### A survey of crystals that contain zirconium in search of a wanted electronic permittivity

Suppose we need a crystal with an electronic permittivity of 6.54, within 0.10, from a set of 14 crystals that contain zirconium. Calculations with PBE in VASP are done for one candidate after another. The following table gives the band gap of the candidates, as found in earlier calculations.

| candidate | band gap (eV) |
|---|---|
| Zr2N2O (I4/mmm) | 1.589 |
| ZrHfO4 (P2_1/m) | 4.231 |
| Zr2SnPbO6 (P4/mmm) | 2.061 |
| ZrHfPb2O6 (Cm) | 3.065 |
| SrZrO3 (I4/mcm) | 3.641 |
| ZrSi5C6 (P31m) | 1.317 |
| BaZr2PbO6 (Amm2) | 3.403 |
| Y2ZrCdO6 (P2_1/c) | 2.026 |
| Ca2ZrTiO6 (Amm2) | 3.000 |
| CaZrO3 (P4mm) | 3.505 |
| ZrHfTi2O8 (P-4m2) | 2.368 |
| ZrAsPS6 (Pm) | 1.192 |
| ZrHfTi2O8 (Imm2) | 2.310 |
| Ba4ZrHfSn2O12 (I4/mmm) | 1.933 |

Since earlier results for crystals that contain zirconium show that a larger band gap mostly goes with a lower electronic permittivity, this trend serves as a guide in the search. The search opens with Zr2N2O, whose electronic permittivity is 5.84. The result is too low. Following the rule of thumb, we pick ZrAsPS6, which has a smaller band gap of 1.192 eV, and obtain 6.55. It matches the target of 6.54, and the search stops with this crystal.